## Screening crystals that contain gallium for a set mean nearest-neighbour distance

We have 12 crystals that contain gallium and want one with a mean nearest-neighbour distance of 2.0711 Å, give or take 0.0400 Å. Each candidate gets its own MACE-MPA-0 calculation in MACE. We already know the mean atomic mass for all candidates. Here are the values.

```
candidate	mean atomic mass (u)
LiGa3 (Cu3Au type)	54.03
GaCo3Ge2 (P6/mmm)	65.30
Ga4As3P (P-43m)	66.83
AlGaTlP3 (P3m1)	65.67
LaAl2GaO6 (R3)	35.86
Al2GaBN4 (Aem2)	23.82
AlGa4AsP4 (Imm2)	50.47
Zr6AlGaCo (P-6)	78.11
Lu3GaO6 (R3)	69.06
AlGa2BN4 (Pm)	29.16
Mn3Ga2Fe3C2 (P-4m2)	49.58
Y6GaInN8 (C2/m)	51.88
```

For crystals that contain gallium, earlier results link the two properties: where the mean atomic mass is higher, the mean nearest-neighbour distance is mostly larger too. That pattern steers the search.

The search starts with LaAl2GaO6. Its mean nearest-neighbour distance is 1.9748 Å.

Too low. We turn to Mn3Ga2Fe3C2, whose mean atomic mass is higher at 49.58 u, and obtain 2.0591 Å.

With that, the search finds its crystal and ends.